At which strain along [111] under uniaxial stress does the transverse strain of BN (zinc blende) reach -0.15 %, within 0.03 %? Calculations with GFN1-xTB in tblite 0.8.0 answer this. Keep in mind that the crystal can be computed at -3, -1.5, +1.5 and +3 % only.

The first run, at -1.5 %, gives 0.15 %. It is known that a crystal that is stretched in one direction usually shrinks across it. Since the value so far is too high, this points the search toward +3 %, and that setting gives -0.25 %.

A straight line through the last two runs reaches the target at about +1.9 %. The nearest available setting is +1.5 %, which gives -0.13 %. Since this value lies within the tolerance, no further run is needed.